**Finding the thickness of a film with (11-20) faces at which In2SbP (P3m1) has the desired electron affinity**

This search concerns In2SbP (P3m1): which thickness of a film with (11-20) faces brings its electron affinity to 4.4 eV, within 0.1 eV? Each run is a calculation with PBE in CP2K 2026.2. Runs can be carried out at the following settings only: 4.4, 8.9, 13.3 and 17.8 Å.

At 4.4 Å, the first calculation yields 3.7 eV.

The first value, obtained at the extreme setting, falls short of the target. Only one side is left open, and the next run, with 13.3 Å, gives 4.2 eV.

The last step went the right way but not far enough, so the next run is at 17.8 Å. It gives 4.4 eV.

This agrees with the target of 4.4 eV within the tolerance. The search stops.